### Ti2SiGe (Pmmm): pressure required for a target mean nearest-neighbour distance

At what pressure does the mean nearest-neighbour distance of Ti2SiGe (Pmmm) come to 2.584 Å, within 0.003 Å? This is settled by calculations with PBE in CP2K. Calculations are available only at 0, 5, 10 and 15 GPa.

The first run, at 0 GPa, gives 2.634 Å.
It is known that pressure usually brings the atoms closer together. As the current value is too high, the next run uses 5 GPa and gives 2.616 Å.
Drawn through the last two runs, a straight line meets the target at about 13.9 GPa. The next run is at 15 GPa, the nearest setting, and gives 2.583 Å.
This lies within the tolerance, and the search ends after three runs.